Which of 10 films with (11-20) faces has a surface energy of 0.731 J/m², to within 0.080 J/m²? The surface energy is calculated with PBEsol in CP2K 2026.2, one candidate at a time.

Earlier calculations have provided the mean nearest-neighbour distance for every candidate. These are collected in the following table.

```
candidate       crystal structure    film  mean nearest-neighbour distance (Å)
CaCuP(11-20)             P6_3/mmc   8.0 Å                                 2.44
AlAs(11-20)              wurtzite   8.1 Å                                 2.45
Ca2BrN(11-20)                R-3m   7.3 Å                                 2.45
MoP(11-20)                WC type   8.0 Å                                 2.41
SrTa2O6(11-20)              P-31m  10.6 Å                                 1.97
NbVCO(11-20)                  R3m   4.6 Å                                 2.01
CdO(11-20)               wurtzite   5.5 Å                                 2.14
NiAs(11-20)             NiAs type   7.3 Å                                 2.34
NiCuSb2(11-20)              P-3m1   6.1 Å                                 2.56
SnPbSeS(11-20)                R3m   8.5 Å                                 2.73
```

For films with (11-20) faces, earlier results indicate that the surface energy is mostly lower where the mean nearest-neighbour distance is larger. We let this steer the search.

Take MoP(11-20) first. Its calculated surface energy is 2.703 J/m². The result is above the target. The next candidate should have a larger mean nearest-neighbour distance, and SnPbSeS(11-20), at 2.73 Å, gives 0.344 J/m². Too low, so a smaller mean nearest-neighbour distance is wanted. We take AlAs(11-20) (2.45 Å), which yields 0.709 J/m². This crystal is therefore the one we wanted, found after three runs.